Here the aim is to find, among 12 crystals of space group R-3m, one with a transverse speed of sound of 4.65 km/s, within 0.10 km/s. The calculations use LDA in CP2K 2026.2 and cover one candidate at a time. For each candidate, the known mean atomic mass is listed below.

```
candidate  mean atomic mass (u)
ScInN2                       47
NiO                          37
Si3Sn                        51
Sn2TeS                       99
ZnPbSe2                     108
Al3GaH12                     10
Hg2SeS                      128
CaHgO2                       68
ZnGeSe2                      74
ZnSiN2                       30
Ge2TeS                       76
KScTe2                       85
```

The choice is guided by earlier results. For crystals of space group R-3m, those with a higher mean atomic mass mostly show a lower transverse speed of sound. The search begins with NiO, which gives 3.20 km/s. This is too low. So the next candidate should have a lower mean atomic mass. It is Al3GaH12, with a mean atomic mass of 10 u. It gives 4.66 km/s. This crystal is the one sought. The search took two runs.